Minimum direct gap of ScInN2 (P3m1) as a function of biaxial strain in the (0001) plane

The aim is to find the biaxial strain in the (0001) plane for which ScInN2 (P3m1) has a minimum direct gap of 1.56 eV, to within 0.02 eV. Calculations with SCAN, carried out in GPAW, serve this purpose. The crystal structures used in these calculations had previously been relaxed with PBE. Calculations can be performed only at the following settings: 0, +1.2, +2.4 and +3.6 %.

The search begins at +3.6 %, where the result is 1.31 eV. The search began at the edge of the range of settings, where the computed value proved too low. All remaining candidates lie on a single side, and among them +2.4 % is examined next, with a result of 1.55 eV. This agrees with the target within the tolerance, so no further calculation is required.